**The bulk modulus of crystals of three elements: finding a match to a target**

The target is a bulk modulus of 58.4 GPa, within 5.0 GPa, among 12 crystals of three elements. Each candidate is calculated separately with r2SCAN+D4 in the unnamed code.

The volume per atom of the candidates, taken from earlier calculations, is listed below.

```json
[
  {"candidate": "CaMg2As2", "structure": "P-3m1", "volume per atom (Å³)": 23.06},
  {"candidate": "GaAlSb2", "structure": "R3m", "volume per atom (Å³)": 28.83},
  {"candidate": "CuInS2", "structure": "P6_3/mmc", "volume per atom (Å³)": 22.49},
  {"candidate": "ZnCdO2", "structure": "P3m1", "volume per atom (Å³)": 13.78},
  {"candidate": "K4Br3Cl", "structure": "Im-3m", "volume per atom (Å³)": 29.92},
  {"candidate": "CaMg2Sb2", "structure": "P-3m1", "volume per atom (Å³)": 28.12},
  {"candidate": "ZnCd3Se4", "structure": "I-42m", "volume per atom (Å³)": 24.31},
  {"candidate": "CsS2O6", "structure": "R-3m", "volume per atom (Å³)": 11.00},
  {"candidate": "Ga2TeSe", "structure": "P-6m2", "volume per atom (Å³)": 27.66},
  {"candidate": "Bi2Te2S", "structure": "R-3m", "volume per atom (Å³)": 32.16},
  {"candidate": "InCuO2", "structure": "P6_3/mmc", "volume per atom (Å³)": 13.56},
  {"candidate": "In3Sb2As", "structure": "I-4m2", "volume per atom (Å³)": 32.56}
]
```

For crystals of three elements, earlier results link a larger volume per atom to lower values of bulk modulus in most cases, which guides the choice of candidate. For Bi2Te2S, the first candidate, the bulk modulus is 28.3 GPa. The value is too low, so Ga2TeSe is tried next for its smaller volume per atom of 27.66 Å³. It gives 27.3 GPa. Against the rule of thumb, Ga2TeSe moved the result away from the target. The volume per atom alone does not decide, and the search continues. To bring the result up, we pick a crystal with a smaller volume per atom, namely CuInS2 (22.49 Å³), and obtain 69.1 GPa. A straight line through the last two results puts the target at a volume per atom of about 23.81 Å³. Of the crystals left, ZnCd3Se4 comes nearest (24.31 Å³), and it gives 28.4 GPa. Through the last two results, a straight line meets the target near a volume per atom of 22.97 Å³. CaMg2As2, with 23.06 Å³, is closest of those left and gives 56.1 GPa. Being close enough to 58.4 GPa, this crystal ends the search.